I search for the strain along [0001] under uniaxial stress that brings the volume per atom of VMo2Si2N5 (R3m) to 8.72 Å³ ± 0.01 Å³, calculating with PBEsol in the unnamed code. I can run calculations only at the following settings: -1.5, -0.75, 0, +0.75 and +1.5 %.

My first run is at +0.75 %. It gives 8.78 Å³. My current result is too high, and stretching a crystal usually gives it more volume. I therefore chose −0.75 % and obtained 8.69 Å³.

Drawing a straight line through the last two results puts the target near −0.25 %. At 0 %, the nearest setting, I obtain 8.74 Å³. I stop here without a hit. The target, 8.72 Å³, falls between the results for the adjacent settings −0.75 % and 0 %, and neither result is close enough. I record 0 % as the closest, with 8.74 Å³, and a linear estimate of about −0.30 % for the point where 8.72 Å³ would be reached.